The aim here is to find the biaxial strain in the (001) plane at which InN (rock salt) has a density of 8.371 g/cm³, give or take 0.010 g/cm³, using calculations with PBEsol in VASP. The choice is limited, as the calculations can be carried out only at -1.5, -0.75, 0, +0.75 and +1.5 %.

Starting at -1.5 %, we obtain 8.653 g/cm³. So far the value is too high. Since stretching a crystal usually lowers its density, the next setting to try is 0 %, which gives 8.509 g/cm³. If the last two results are joined by a straight line, the target lies at about +1.44 %. The nearest setting available, +1.5 %, gives 8.365 g/cm³. The result is within the tolerance, so the search finishes after three runs.